**Tuning the lattice parameter a of Al2Ru (I4/mmm) through the pressure**

Which pressure gives Al2Ru (I4/mmm) a lattice parameter a of 3.0971 Å? We accept any result within 0.0050 Å. To find out, we run PET-OMat-S calculations in UPET. Keep in mind that only a few settings are available. They are 0, 5, 10, 15 and 20 GPa.

First we try 15 GPa. We obtain 3.0751 Å.

The current value is too low. Here the physics helps, since pressure usually shortens the lattice parameters. The next setting is therefore 10 GPa. It gives 3.0980 Å.

The result is close enough to the target of 3.0971 Å. We can stop the search now.